The target is a uniaxial stress of -1.369 GPa for Ti2WSnS8 (C2/m), within 0.100 GPa. The setting to vary is the strain along [001] under uniaxial stress. Each run uses PBE in CP2K 2026.2. The available settings are -2, -1, +1 and +2 %, and no others.

The first run is at -1 %. It gives -0.639 GPa. The result is too high. Recall that more stretching needs more tensile stress. We therefore try -2 % and get -1.318 GPa. This meets the target -1.369 GPa. No further runs are needed.